# Which share of Ga replaced by Al yields the wanted lattice parameter a in Ga2SeS (single layer)

The goal is the share of Ga replaced by Al at which Ga2SeS (single layer) has a lattice parameter a of 3.6864 Å, to within 0.0020 Å. Each run uses PBE in VASP. The available settings are 0, 33.3, 66.7, 83.3 and 100 %. No others can be computed.

At 33.3 %, the result is 3.7123 Å. That is too high. One run does not show which way to go, so we try 66.7 %. This gives 3.6979 Å. A straight line through the last two results points to 93 %. The nearest setting we can use is 100 %. It gives 3.6774 Å. The linear estimate from the last two runs is about 85 %. We take 83.3 %, the nearest available, and obtain 3.6860 Å. The target is 3.6864 Å, and this result lies within the tolerance. We stop here.